We have 15 films that contain platinum, and we want the one whose maximum atomic spin moment comes to 2.795 μB, give or take 0.100 μB. Each candidate gets its own PBE calculation in VASP 6.6.1. The table below lists the density of states near the Fermi level for each candidate, taken from earlier calculations.

| candidate | crystal structure | film | DOS within 0.2 eV of the Fermi level (states/eV per atom) |
|---|---|---|---|
| Ni3Pt(110) | C2/m | 8.8 Å | 1.550 |
| CoPt(11-20) | R-3m | 5.4 Å | 1.324 |
| FeNiPt2(110) | P4/mmm | 3.8 Å | 1.308 |
| CoNiPt(001) | P2/m | 6.4 Å | 1.272 |
| Ni3AuPt(100) | – | 8 Å, Au at the surface | 1.571 |
| MnFeCoPt(110) | P4mm | 4.1 Å | 0.604 |
| CePtSi2(001) | Cmcm | 6.4 Å | 1.876 |
| Fe2Co3Pt(100) | – | 8 Å, Pt at the surface | 1.066 |
| NiPt3(111) | Cu3Au type | 9.0 Å | 1.712 |
| CoNi3Pt2(100) | C2/m | 12.8 Å | 1.393 |
| Fe3Pd2Pt(110) | P4/mmm | 7.7 Å | 0.989 |
| Fe2Co2NiPt(110) | P4/mmm | 4.1 Å | 0.754 |
| Co5Pt2(111) | – | 14 Å, Pt at the surface | 1.059 |
| VPt3(111) | Cu3Au type | 9.1 Å | 1.201 |
| MnGaFePt(110) | F-43m | 8.5 Å | 1.012 |

Earlier results give a useful rule for films that contain platinum: where the density of states near the Fermi level is higher, the maximum atomic spin moment is mostly smaller. We let this guide the choice.

Our first choice is NiPt3(111), and we get 0.828 μB. As the result falls short of the target, Fe2Co3Pt(100), with a lower density of states near the Fermi level of 1.066 states/eV per atom, is calculated next and gives 2.784 μB. This result is close enough to 2.795 μB, which makes it the crystal we were after.